**Search among crystals of two elements for a target melting point**

This search looked among 13 crystals of two elements for one with a melting point of 1852.28 K, within 50.00 K. Candidates were calculated one after another using PBEsol in VASP 6.6.1. Melting points come from a machine-learned potential, with a correction to PBEsol.

Values of the Debye temperature were available from earlier calculations for all candidates. They are collected in the table below.

| candidate | elastic Debye temperature (K) |
|---|---|
| ScSb (rock salt) | 292.91 |
| CaPd (CsCl type) | 230.58 |
| LaHg (CsCl type) | 143.42 |
| Pt3Sn (Cu3Au type) | 259.94 |
| CaSi (Cmcm) | 472.19 |
| LaHg2 (P6/mmm) | 178.84 |
| Rb2Se (antifluorite) | 139.78 |
| SrTe (rock salt) | 209.69 |
| PtSn (NiAs type) | 236.14 |
| ZrRu (CsCl type) | 389.79 |
| PbTe (rock salt) | 185.29 |
| YSb (rock salt) | 265.13 |
| BaS (rock salt) | 253.09 |

Candidates were chosen using a trend seen in earlier results for crystals of two elements, where a higher Debye temperature mostly came with a higher melting point.

First, LaHg2 was calculated, giving 1190.52 K. Since the value was too low, ScSb was calculated next, as its Debye temperature of 292.91 K was higher. The result was 1859.38 K. This was the crystal that had been looked for, and the search ended after two runs.